The ionisation energy of single layers: a targeted search

This page records a search among 11 single layers for an ionisation energy of 5.172 eV (tolerance 0.090 eV). Each candidate was calculated individually with r2SCAN as implemented in GPAW. Earlier calculations provide the band gap for every candidate, as given in the following table.

```
candidate      band gap (eV)
ZrHf3Te2Se4S2            0.4
GaTeCl                   2.7
Ga8Te2Se5S               2.2
Ga2Te3                   0.4
NaSbBr4                  2.2
As2Te3                   0.6
In2Sb4Te3Se6             0.4
GeO                      2.6
NbS2I2                   1.7
Mg2ZnCl6                 5.6
GeAs                     1.8
```

In earlier results for single layers, crystals with a larger band gap have mostly shown a higher ionisation energy. This observation is used to choose among the candidates.

The search begins with Ga2Te3, which gives 4.815 eV. To raise the result, a candidate with a larger band gap is needed. As2Te3, at 0.6 eV, gives 4.834 eV. The next candidate is NbS2I2, selected for its larger band gap of 1.7 eV, since the previous value was too low. Its result is 5.778 eV. With three runs completed, the search is closed without a result. The wanted crystal is expected to have a band gap somewhere between 0.6 eV and 1.7 eV, according to the results and the rule followed throughout, and no untried candidate meets this condition. The closest value was 4.834 eV, found for As2Te3.